# A target effective hole mass among crystals of three elements

The search covers 11 crystals of three elements for an effective hole mass of 0.55 mₑ, within 0.06 mₑ. Each candidate is run separately with LDA in VASP 6.6.1. The structures were relaxed beforehand with r2SCAN, a different method. Each candidate's band gap, taken from earlier calculations:

| candidate | band gap (eV) |
|---|---|
| B2PN (R3m) | 0.306 |
| Rb3SiH7 (P4/mbm) | 2.479 |
| ZrCoBi (half-Heusler) | 0.989 |
| BiBrO (Pnma) | 2.586 |
| ScInO3 (R-3) | 3.157 |
| Lu3NbO7 (Pnma) | 2.816 |
| Ag2SeBr6 (Fm-3m) | 0.602 |
| ZrSiC2 (R3m) | 0.944 |
| HfSiS4 (I4_1/amd) | 1.561 |
| NaMnBi (P4/nmm) | 0.317 |
| HfNiGe (half-Heusler) | 0.578 |

For crystals of three elements, earlier results suggest that the effective hole mass is mostly larger where the band gap is larger, so the choice follows the band gap.

Lu3NbO7 comes first. Its effective hole mass is 1.71 mₑ.

The result is too high. Next comes B2PN, whose band gap is smaller (0.306 eV). It gives 0.30 mₑ.

A straight line through the two latest results reaches the target at a band gap of about 0.751 eV. Next is Ag2SeBr6, the closest left at 0.602 eV, giving 0.96 mₑ.

From the last two results, a straight line points to a band gap near 0.418 eV. NaMnBi is nearest among those left, with 0.317 eV, and gives 0.26 mₑ.

Linear estimate: a band gap of about 0.435 eV. Nearest remaining candidate HfNiGe (0.578 eV), result 0.53 mₑ.

This crystal is the one the search was looking for.